## Biaxial strain in the (001) plane that gives Na2MgZnAs2 (P-4m2) the wanted density

Calculations with PBEsol in Quantum ESPRESSO are used to find a suitable biaxial strain in the (001) plane for Na2MgZnAs2 (P-4m2). The target is a density of 3.790 g/cm³. The tolerance is 0.010 g/cm³. Calculations are restricted to the settings -2, -1, 0, +1 and +2 %.

At -2 %, the first run gives 3.853 g/cm³.

The value so far is too high. Since stretching a crystal usually lowers its density, the next setting is taken from the side this points to. That setting is -1 %. It gives 3.795 g/cm³. The result is close enough to the target. The search finishes after two runs.